This section looks for the pressure at which ZrGeO4 (I4_1/a) has a band gap of 6.206 eV. A deviation of 0.020 eV is allowed. The calculations use HSE06@PBE in GPAW. The atomic positions and cells were relaxed with PBEsol beforehand. We were limited to runs at 0, 5, 10 and 15 GPa.

A first run is made at 5 GPa. It gives 6.088 eV. The first result is too low. It is not yet clear which way to go. To find out, a run at 0 GPa follows. It gives 5.961 eV.

Following a straight line through the last two points, the target lies near 9.6 GPa. The next run is therefore at 10 GPa. It gives 6.206 eV. This result is within the tolerance of the target. The search ends here.